Target: a minimum direct gap of 1.99 eV within 0.20 eV, among 10 crystals of space group Cm. Each candidate is calculated in turn with r2SCAN in VASP 6.6.1. The structures used had been relaxed with PBEsol.

Already known mean atomic mass per candidate:

```json
[
  {"candidate": "Y3ScSi6N8O6", "mean atomic mass (u)": 28.7},
  {"candidate": "CdHg2S3", "mean atomic mass (u)": 101.6},
  {"candidate": "Rb2BrClO6", "mean atomic mass (u)": 38.2},
  {"candidate": "Al5InP6", "mean atomic mass (u)": 36.3},
  {"candidate": "Sc2InBN4", "mean atomic mass (u)": 33.9},
  {"candidate": "ScAl2InO6", "mean atomic mass (u)": 31.0},
  {"candidate": "Al5GaAs6", "mean atomic mass (u)": 54.5},
  {"candidate": "Cd3HgS4", "mean atomic mass (u)": 83.3},
  {"candidate": "ScAl2InN4", "mean atomic mass (u)": 33.7},
  {"candidate": "Si5Ge7", "mean atomic mass (u)": 54.1}
]
```

Previous results for crystals of space group Cm mostly pair a higher mean atomic mass with a smaller minimum direct gap, and candidates are chosen accordingly.

For Rb2BrClO6, the first candidate, minimum direct gap is 4.33 eV. The result is too high, which points to a higher mean atomic mass. The next candidate is therefore Cd3HgS4, with a mean atomic mass of 83.3 u, and it gives 1.12 eV. Since the result falls short, the next pick has a lower mean atomic mass: Al5GaAs6 at 54.5 u, yielding 1.93 eV. This crystal is the one looked for, and the search ends here.